Calculations with PBEsol in GPAW were used to find at which biaxial strain in the (001) plane the mean nearest-neighbour distance of Si3Ge3C2 (Pmm2) came to 2.133 Å, within 0.002 Å. No runs were possible at settings other than 0, +1.2, +2.4 and +3.6 %.

At 0 %, the first result was 2.098 Å. The value so far was too low. Since stretching a crystal usually moves its atoms apart, the next run used +1.2 %, which gave 2.109 Å. A straight line through the last two runs reached the target at about +3.8 %. The nearest available setting was +3.6 %, which gave 2.132 Å. That value was close enough to 2.133 Å, and the search stopped there, having taken three runs.